# Share of Se replaced by S as a means of setting the band gap of Al2TeSe (single layer)

This study seeks the share of Se replaced by S that brings the band gap of Al2TeSe (single layer) to 1.45 eV, within 0.03 eV, by means of PBEsol calculations with GPAW. The set of settings at which runs were possible comprises 0, 25, 50, 75 and 100 % and no others.

An initial calculation at 75 % yields 1.04 eV. The value lies below the target. To establish the direction of change, a second run at 100 % is made, giving 0.96 eV.

The last step went in the wrong direction, so the next run is made on the other side, at 25 %. It gives 1.34 eV. A linear estimate based on the last two runs places the target near 3 %. The closest available setting is 0 %, which yields 1.47 eV. With this result inside the tolerance, the search is complete after four runs in total.